For BaTiCuO4 (I4mm), I searched for the pressure that brings the change in volume per atom to -1.5 % ± 0.2 %. All runs used MACE-MPA-0 in MACE 0.3.16. Only the settings 2, 4, 6 and 8 GPa are open to me for calculations.

Starting point: 6 GPa, result -4.0 %. The value is below the target. To find the direction, I tried 4 GPa, which gave -2.8 %.

The linear estimate from the two latest runs is 1.8 GPa. Taking the nearest setting, 2 GPa, I obtained -1.4 %. The result lies within the tolerance of the target, so no further runs are needed.